Target for this search: a maximum zone-centre phonon frequency without LO shift of 751 cm⁻¹ for TaCr3CN3 (P3m1), within 2 cm⁻¹, set by choosing the strain along [0001] under uniaxial stress. The runs are done with PBEsol in the unnamed plane-wave code. At present, the calculations can be carried out at -1.6, -0.8, 0, +0.8 and +1.6 % only.

Starting at −0.8 %, the calculation gives 758 cm⁻¹.

The result lies above the target. To find out which way to move, a second run is made at −1.6 %, giving 765 cm⁻¹.

Following a linear estimate from the last two results, the target lies near 0.00 %, so the next run is at 0 %. It gives 750 cm⁻¹.

With 750 cm⁻¹ at 0 %, the target of 751 cm⁻¹ is met after three runs.